## Zr2TiO6 (Immm): setting the lattice parameter a by changing the pressure

The target is a lattice parameter a of 3.526 Å for Zr2TiO6 (Immm), with a tolerance of 0.002 Å. The pressure is varied, and each setting is calculated with PET-OMat-S+D3(BJ) in UPET. Only the values 0, 2.5, 5, 7.5 and 10 GPa can be sampled in the calculations.

A first run at 0 GPa yields 3.560 Å. The last value was too high. It is known that pressure usually shortens the lattice parameters. This points to 5 GPa as the next setting. The run gave 3.536 Å. A linear estimate from the last two runs puts the target near 7.1 GPa. The closest setting is 7.5 GPa. It gives 3.525 Å. This is within the tolerance of the target. The search ends here.